## CrGa2Fe (P4/mmm): dependence of the volume per atom on strain along [110] under uniaxial stress

Target: a volume per atom of 13.67 Å³ (tolerance 0.01 Å³) for CrGa2Fe (P4/mmm), adjusted through the strain along [110] under uniaxial stress. Method: MACE-MPA-0, MACE. The computed settings are restricted to 0, +0.8, +1.6 and +2.4 %.

The initial calculation at 0 % yields 13.48 Å³. Because stretching a crystal usually gives it more volume and the present value is too low, setting +1.6 % was taken next. It gave 13.61 Å³.

Drawing a straight line through the last two points places the target at about +2.34 %. The run at +2.4 %, the nearest available setting, gives 13.68 Å³. This is within the tolerance, and the search ends after three runs.